# Searching crystals with the wurtzite structure for a given minimum optical phonon frequency

Which of 16 crystals with the wurtzite structure has a minimum optical phonon frequency of 30.14 cm⁻¹, within 7.00 cm⁻¹? This is answered by calculating the minimum optical phonon frequency of one candidate at a time, with PET-OMat-S in UPET.

For each candidate, the bulk modulus is already known from previous calculations. These values are listed below.

```
candidate  bulk modulus (GPa)
ZnSe                       56
CdTe                       32
BP                        157
ZnO                       124
GaN                       171
InN                       119
BN                        360
InP                        58
AlP                        83
MgO                       111
CdS                        53
GaP                        77
LiCl                       24
AlSb                       47
GaSb                       44
ZnTe                       41
```

For crystals with the wurtzite structure, the bulk modulus and the minimum optical phonon frequency have mostly risen together in earlier results. Those with a higher bulk modulus tend to have a higher minimum optical phonon frequency, and this guides the choice. GaSb is calculated first, with a result of 39.82 cm⁻¹. That is above the target. The next candidate therefore has a lower bulk modulus: ZnTe, at 41 GPa, which gives 37.84 cm⁻¹. To bring the result down, the search picks a crystal with a lower bulk modulus: CdTe (32 GPa). It gives 28.00 cm⁻¹. This crystal meets the target of 30.14 cm⁻¹, which ends the search.